### Selecting from films with (110) faces by ionisation energy

Using PBEsol+D3(BJ) in GPAW, we calculate the ionisation energy of 12 films with (110) faces one at a time until we find one that reaches 5.576 eV within 0.050 eV. The starting point for these calculations was a set of structures already relaxed with r2SCAN. The following table summarises the band gap for all candidates, as obtained in earlier calculations.

| candidate | crystal structure | film | band gap (eV) |
|---|---|---|---|
| GaSb(110) | zinc blende | 10.8 Å | 0.5 |
| HgS(110) | zinc blende | 16.6 Å | 0.3 |
| CdGeAs2(110) | I-42d | 6.3 Å | 0.5 |
| SrCaPCl(110) | P4/mmm | 15.2 Å | 0.6 |
| MgTe(110) | rock salt | 12.5 Å | 0.6 |
| Rb2SiF6(110) | Fm-3m | 11.9 Å | 6.7 |
| CuBr(110) | zinc blende | 10.1 Å | 1.0 |
| Li2SiO3(110) | Cmc2_1 | 9.3 Å | 4.3 |
| InSb(110) | zinc blende | 13.8 Å | 0.5 |
| GaAs(110) | zinc blende | 8.0 Å | 1.0 |
| Ga2SeS(110) | Pmn2_1 | 10.4 Å | 1.4 |
| CsKF2(110) | P4/mmm | 11.4 Å | 4.5 |

Since earlier results for films with (110) faces mostly pair a larger band gap with a higher ionisation energy, we can use the band gap to steer the search among these candidates.

1. We start with CdGeAs2(110), whose ionisation energy comes out as 5.118 eV.
2. Since the value is too low, the search turns to a larger band gap, choosing Ga2SeS(110) (1.4 eV). It gives 5.580 eV.

This crystal thus meets the target of 5.576 eV within the tolerance, and the search is complete after two runs.